### Setting the band gap of LiGeBO4 (I-4) through the biaxial strain in the (001) plane

The biaxial strain in the (001) plane is sought at which the band gap of LiGeBO4 (I-4) reaches 4.789 eV, within 0.006 eV. This is answered by calculations with PBE in GPAW 26.7.0. The crystal structures were relaxed beforehand with PBEsol. This is a different method. No settings other than -2.4, -1.2, 0, +1.2 and +2.4 % can be used for the runs.

The starting point is 0 %. There, 4.770 eV is found.

This is too low. From one run, the direction is not known. So a second run is made at +1.2 %. It gives 4.736 eV.

The last two runs are joined by a straight line. It meets the target at about −0.7 %. At −1.2 %, the nearest setting, 4.792 eV is found.

The result is close enough to 4.789 eV, and the search is complete.

The runs are collected in the table below. They are given in the order in which they were carried out.

```
strain (%)  band gap (eV)
0                   4.770
1.2                 4.736
−1.2                4.792
```